The ionisation energy of BiSbI6 (single layer) depends on the biaxial strain in its plane. Runs with PBEsol in GPAW 26.7.0 are used to find where it comes to 6.190 eV, within 0.004 eV. Runs can only be done at -0.8, 0, +0.8 and +1.6 %. Nothing in between is available.

We start at 0 % and obtain 6.216 eV.

Too high so far, and one run alone gives no direction. At +1.6 %, the second run yields 6.276 eV.

A straight line through the two latest runs crosses the target at about -0.69 %. The run at -0.8 %, nearest to this, gives 6.188 eV.

This lies within the tolerance, and the search ends.